## Looking through point defects in crystals that contain beryllium for a given change in volume per atom

Here we search among 10 point defects in crystals that contain beryllium for one with a change in volume per atom of 4.283 %, within 0.100 %. Each candidate is calculated in turn with MACE-MPA-0+D3(BJ) in MACE 0.3.16.

For each candidate, the distance to the site's neighbours is available from previous calculations and is listed below.

```
candidate  crystal structure                      defect  mean distance to neighbours (Å)
KBe2BO3F2                R32  Si-doped, cell of 36 atoms                             1.59
Be4TeO7                F-43m  Cl-doped, cell of 48 atoms                             1.96
ZnBe3SeO3                 Pm  Cu-doped, cell of 32 atoms                             2.15
K2Be2AsP               P-6m2  Ge-doped, cell of 24 atoms                             2.22
BeCdSeS                  R3m  Sb-doped, cell of 28 atoms                             2.36
BeO                 P4_2/mnm  Br-doped, cell of 64 atoms                             2.09
ZnBeO2                  P3m1  Cd-doped, cell of 36 atoms                             2.12
BeCdGe2P4                I-4  Pb-doped, cell of 40 atoms                             2.64
Be3CdO4                   Pm  In-doped, cell of 32 atoms                             2.12
BeBr2                   Ibam                    12.5% Se                             2.18
```

To choose the next candidate, we rely on a trend seen in earlier results for point defects in crystals that contain beryllium: a larger distance to the site's neighbours mostly comes with a smaller change in volume per atom.

In-doped Be3CdO4 goes first, with a change in volume per atom of -0.024 %. The value is too low. Cl-doped Be4TeO7 has a smaller distance to the site's neighbours, namely 1.96 Å, so it comes next, giving 3.217 %. The result is below the target, so we pick a crystal with a smaller distance to the site's neighbours. Si-doped KBe2BO3F2, at 1.59 Å, gives 4.284 %. With this result inside the tolerance, the search has found its crystal after three runs.